# Screening crystals that contain nitrogen for a target minimum optical phonon frequency

Which of the 13 crystals that contain nitrogen has a minimum optical phonon frequency of 101 cm⁻¹, to within 4 cm⁻¹? The minimum optical phonon frequency is calculated for one candidate at a time with SevenNet-0+D3(BJ) in SevenNet. Each candidate's bulk modulus has already been calculated. The values are summarised in the table below.

| candidate | structure | bulk modulus (GPa) |
|---|---|---|
| Y2ScInN4 | R3m | 162.92 |
| Lu2InN3 | Immm | 157.37 |
| Sn3N4 | I-43d | 77.60 |
| HfSi5N8 | F-43m | 318.33 |
| Al2GaB3N6 | Cm | 251.57 |
| Ti2IBrN2 | Pmm2 | 41.44 |
| YScAlN3 | P3m1 | 219.31 |
| YSc4AlN6 | Cm | 210.71 |
| YSc4GaN6 | Cm | 210.37 |
| Sc3AlIn2N6 | C2/m | 204.57 |
| Ti2BrN2F | Pmm2 | 56.14 |
| AlGaInN3 | Cc | 175.76 |
| Ti2BrN2Cl | Pmm2 | 43.81 |

The choice of candidate is guided by earlier results for crystals that contain nitrogen: in these, the bulk modulus and minimum optical phonon frequency mostly rise together, so a higher bulk modulus points to a higher minimum optical phonon frequency. The first candidate is YSc4AlN6, with a calculated minimum optical phonon frequency of 132 cm⁻¹. The result lies above the target. We therefore move to a lower bulk modulus and try Lu2InN3 (157.37 GPa), which gives 103 cm⁻¹. That matches the target within the tolerance, and the search stops.